This section searches for the pressure that gives LiTa2AgO6 (Cmmm) a volume per atom of 11.71 Å³, within 0.02 Å³, using PBE in VASP 6.6.1. The available settings are 0, 2, 4 and 6 GPa. Calculations at any other setting cannot be requested.

We start at 0 GPa and obtain 12.12 Å³. So far the result is too high, and pressure lowers the volume per atom. The search therefore moves to 2 GPa, on the side that corrects this, and obtains 11.97 Å³. Fitting a straight line to the last two runs places the target at about 5.5 GPa. We take 6 GPa, the nearest available setting, which yields 11.70 Å³. That is close enough to 11.71 Å³ to fall within the tolerance, and the search stops after three runs.